Matching the volume per atom of PtBi2 (I4/mmm) to a goal through the biaxial strain in the (001) plane

We want to find the biaxial strain in the (001) plane at which PtBi2 (I4/mmm) has a volume per atom of 24.50 Å³, give or take 0.04 Å³. To find it, we run PBE+D3(BJ) calculations in VASP. The available settings are limited to -1, 0, +1 and +2 %.

Starting at 0 %, the result is 24.24 Å³. Our current value is too low, and stretching a crystal usually gives it more volume. The search therefore moves to +2 %, which gives 24.61 Å³. A straight line through the last two runs reaches the target at about +1.4 %. The nearest setting available is +1 %, which gives 24.43 Å³. The target of 24.50 Å³ sits between the results for +1 % and +2 %, two neighbouring settings, but neither comes within the tolerance. The search therefore ends with no setting found. The closer result belongs to +1 % at 24.43 Å³, and a straight line between the two gives about +1.4 % as the point where the target would be met.

Here is a summary of all the runs above, kept in the order in which they were carried out.

```
strain (%),volume per atom (Å³)
0,24.24
2,24.61
1,24.43
```